Biaxial strain in the (0001) plane as a control on the band gap of MoS2 (P6_3/mmc)

Calculations with LDA in PySCF serve to locate the biaxial strain in the (0001) plane at which MoS2 (P6_3/mmc) reaches a band gap of 0.716 eV, within 0.005 eV. Relaxation of the crystal structures had been done beforehand with PBE+D3(BJ). Only the settings -1, 0, +1 and +2 % were available for the runs.

At 0 %, the first run yields 0.735 eV. A second run at -1 % is needed, because the value is too high and one point alone does not show the direction. It gives 0.758 eV. Drawing a straight line through the last two results puts the target at about +0.8 %. Of the available settings, +1 % is nearest, and it gives 0.713 eV. Here the target of 0.716 eV is met within the tolerance, after three runs in total.